To find an effective electron mass of 0.09 mₑ, within 0.02 mₑ, among 11 crystals of three elements, we evaluate the candidates one at a time with PBE+D3 in CP2K 2026.2. The crystal structures rest on a relaxation with PBEsol, carried out before the present calculations. Previous calculations fix the band gap of every candidate. The table below gathers these results.

\begin{tabular}{lrr}
\hline
candidate & structure & band gap (eV) \\
\hline
Al2GaN3 & Cmc2\_1 & 3.420 \\
Zn3CdO4 & Cm & 0.356 \\
SiSnC2 & P6\_3mc & 1.679 \\
Li2GeO3 & Cmc2\_1 & 3.740 \\
CaCd2P2 & P-3m1 & 0.953 \\
Na2GeO3 & Cmc2\_1 & 3.126 \\
SiSn3O8 & P2 & 1.518 \\
SrClF & P4/nmm & 5.967 \\
Si3SnO8 & P2 & 3.591 \\
In2Ge2O7 & C2/m & 1.987 \\
SiGe5N8 & F-43m & 1.980 \\
\hline
\end{tabular}

For crystals of three elements, earlier results link a larger band gap to a larger effective electron mass in most cases, and the search relies on this link.

For the first candidate, Na2GeO3, the calculation gives 0.43 mₑ. The value lies above the target, and Zn3CdO4, with a smaller band gap of 0.356 eV, comes next. The calculation yields 0.09 mₑ. The search therefore ends with this crystal, after two runs.